Which of 10 crystals that contain aluminium has a band gap of 0.789 eV, to within 0.100 eV? To find out, the band gap is calculated for one candidate at a time with r2SCAN+rVV10 in VASP 6.6.1. The crystal structures had already been relaxed with LDA before these calculations were made.

The table below gives the mean atomic mass, already known, for each of the candidates.

```
candidate       structure  mean atomic mass (u)
Ti4TaNbAl9Mo         Pmmm                    50
AlIn6Sb3As4          Imm2                    99
MnCrAl2           Heusler                    40
Y2Sc6AlInN10           P1                    36
Al4AsP3              Amm2                    34
AlGa3Sb4             Amm2                    90
Sc2AlGa3N6           C2/m                    34
Ga3AlAs4               Cm                    67
NbAlO4              P-4m2                    31
AlN           zinc blende                    20
```

Among crystals that contain aluminium, a higher mean atomic mass has usually gone together with a smaller band gap. That pattern steers the search.

The search opens with AlN, and the result is 3.901 eV.

The last result is too high. Going to a higher mean atomic mass means AlGa3Sb4, with 90 u, and its result is 0.720 eV.

This crystal is the one the search set out to find.